At which biaxial strain in the (0001) plane does the strain normal to the plane of AlGa2InSb4 (R3m) reach −1.32 %, within 0.20 %? This is answered by calculations with PBEsol in VASP. Only the settings -3, -1.5, +1.5 and +3 % can be computed.

Starting at +1.5 %, the calculation gives −0.82 %. So far the value is too high. It is known that a crystal that is stretched in a plane usually gets thinner across it. The search therefore moves to +3 %, with the result −1.65 %. The search ends without a match. Between the neighbouring settings +1.5 % and +3 % the result passes the target of −1.32 %, yet both results lie outside the tolerance. +3 % comes closest, at −1.65 %. Linear interpolation puts the target at about +2.4 %.